# Biaxial strain in the (001) plane as a means of setting the in-plane stress of Mg2Zn5CdO8 (Cm)

This study seeks the biaxial strain in the (001) plane that brings the in-plane stress of Mg2Zn5CdO8 (Cm) to −0.8 GPa, within 0.2 GPa, by means of LDA calculations with SIESTA 5.4.2. Calculations could be carried out only at -1, -0.5, +0.5 and +1 %.

We begin at +0.5 %, which gives 0.7 GPa. The current value is too high. As more stretching needs more tensile stress, the appropriate next setting is −0.5 %, for which the calculation returned −0.7 GPa. This value lies within the tolerance, and the search therefore ends after two runs.